This search looks for the pressure at which the band gap of AlGa3P4 (Amm2) comes to 2.16 eV, within 0.01 eV. Each run uses HSE06@PBE in GPAW. Before these calculations, the structures had been relaxed with PBEsol. Only the values 0, 1.5, 3, 4.5 and 6 GPa can be sampled in the calculations.

We start at 3 GPa. The result is 2.21 eV. The value is too high. A second run, at 0 GPa, is needed to see which way to go. It gives 2.26 eV. A linear estimate from the last two runs puts the target near 6.0 GPa. The closest setting is 6 GPa. It gives 2.16 eV. This meets the target of 2.16 eV within the tolerance. The search ends.

For reference, every run is listed below in the order it was made.

| pressure (GPa) | band gap (eV) |
|---|---|
| 3 | 2.21 |
| 0 | 2.26 |
| 6 | 2.16 |